Tuning the formation energy of Sc3InN4 (Cmmm) by share of Sc replaced by Al

We looked for the share of Sc replaced by Al at which the formation energy of Sc3InN4 (Cmmm) comes to -1.5660 eV/atom, allowing a tolerance of 0.0400 eV/atom. Each run used optB88-vdW in SIESTA 5.4.2. Bear in mind that we can only look at 0, 33.3, 66.7 and 100 %, since those are the settings for which runs can be done here.

At 100 %, the starting point, the result is -1.0803 eV/atom. The first run sat at one end of the available settings and its value came out too high. That leaves only the settings on one side, so the next run uses 66.7 %, which gives -1.2201 eV/atom. Still short of the target, though in the right direction. A run further along, at 33.3 %, yields -1.5419 eV/atom. That is close enough to the target of -1.5660 eV/atom, and the search ends.

The table below lists every run described above, in the order in which they were made.

```
share replaced (%),formation energy (eV/atom)
100,-1.0803
66.7,-1.2201
33.3,-1.5419
```